We look for a crystal with a defect formation energy of 3.16 eV, give or take 0.40 eV, among 12 aluminium vacancies. The calculations use PBE in Quantum ESPRESSO and are done for one candidate at a time. The table below lists the maximum shift of a host atom for each candidate, taken from earlier calculations.

```
candidate	crystal structure	defect	max. shift of a host atom (Å)
NbAlRu2	Heusler	Al vacancy, cell of 31 atoms	0.04
Ti2NbAl5	Pmm2	Al vacancy (site 5 of 5), −3% biaxial strain in the (100) plane, cell of 31 atoms	0.09
CsAlO2	Fd-3m	Al vacancy, cell of 31 atoms	0.85
CaAlF5	C2/c	Al vacancy, cell of 27 atoms	0.49
Ti4AlGeC2	P-6m2	Al vacancy, −1.2% biaxial strain in the (0001) plane, cell of 31 atoms	0.02
Sc2Al3In3N8	Cmm2	Al vacancy (site 2 of 2), cell of 31 atoms	0.53
ZrAl3	I4/mmm	Al vacancy (site 2 of 2), cell of 35 atoms	0.04
AlN	zinc blende	Al vacancy, cell of 53 atoms	0.22
LiAlS2	P3m1	Al vacancy, cell of 35 atoms	0.46
Al6C3N2	R-3m	Al vacancy (next to 1 C and 3 N), cell of 32 atoms	0.76
Al2CS	R3m	Al vacancy (4-fold site), −2% biaxial strain in the (0001) plane, cell of 27 atoms	0.36
AlCuPt2	Pmmm	Al vacancy, +1% biaxial strain in the (100) plane, cell of 31 atoms	0.11
```

We can be guided by a trend seen before in aluminium vacancies: those with a larger maximum shift of a host atom mostly have a higher defect formation energy. We start with the Al vacancy in AlN. The calculation gives 8.83 eV. Since the value is too high, we look for a smaller maximum shift of a host atom. The Al vacancy in NbAlRu2, at 0.04 Å, gives 4.50 eV. Too high. We therefore choose the Al vacancy in Ti4AlGeC2, whose maximum shift of a host atom is smaller (0.02 Å), and find 2.99 eV. The result fits the target of 3.16 eV, so this is the crystal we wanted. In all, the search took three runs.